Goal: a band gap of 8.191 eV for LiF (rock salt), within 0.300 eV, by adjusting the share of Li replaced by Na. All runs use r2SCAN+D4 in the unnamed plane-wave code. In this workflow I am limited to the settings 0, 25, 75 and 100 %.

At 0 %, the first calculation yields 10.399 eV. Because the first run, at the end of the range, gave a value that was too high, I could only move in one direction. I chose 25 % and obtained 8.996 eV. Still short of the target, I go further in the same direction, to 75 %, which gives 7.681 eV. The search ends without a match. The target of 8.191 eV lies between the results for 25 % and 75 %, two neighbouring settings, but neither result is within the tolerance. The closest is 75 %, with 7.681 eV. A straight line between the two results reaches the target at about 56 %.